The task is to find the biaxial strain in the (001) plane at which Ir (fcc) has a basal-plane phonon-limited resistivity at 300 K of 5.62 μΩ cm, to within 0.08 μΩ cm, using calculations with PBEsol in the unnamed plane-wave code. Keep in mind that runs are available only at -3, -1.5, +1.5 and +3 %, so the answer has to be one of these values.

Our first run is at +1.5 %, and it comes out at 4.80 μΩ cm. Because the result is too low and a single run says nothing about the direction, we add a run at -1.5 %. The result is 4.07 μΩ cm.

The last step went the wrong way, so we try +3 %, on the other side, which gives 5.59 μΩ cm. At +3 % the result of 5.59 μΩ cm lies within the tolerance, and after three runs the search is complete.

Here are all the runs from this section, listed in the order they were carried out.

```
strain (%)  basal-plane phonon-limited resistivity at 300 K (μΩ cm)
1.5                                                            4.80
-1.5                                                           4.07
3                                                              5.59
```